Ga4Bi2SbP (I-42m): solving for the pressure that yields a given change in volume per atom

The question here is at which pressure the change in volume per atom of Ga4Bi2SbP (I-42m) reaches -1.82 %, within 0.10 %. We answer it with PET-MAD-S 1.6+D3(BJ) calculations in UPET. The set of settings that can be run is fixed to 0.5, 1, 1.5 and 2 GPa.

Running at 2 GPa first, we obtain -3.56 %. With the first run at the end of the range already too low, every remaining candidate lies on one side. The workflow picks 1.5 GPa and obtains -2.74 %. A straight line through the last two runs reaches the target at about 0.94 GPa. The nearest available setting is 1 GPa, which gives -1.88 %. This meets the target within the tolerance. The search took three runs in total.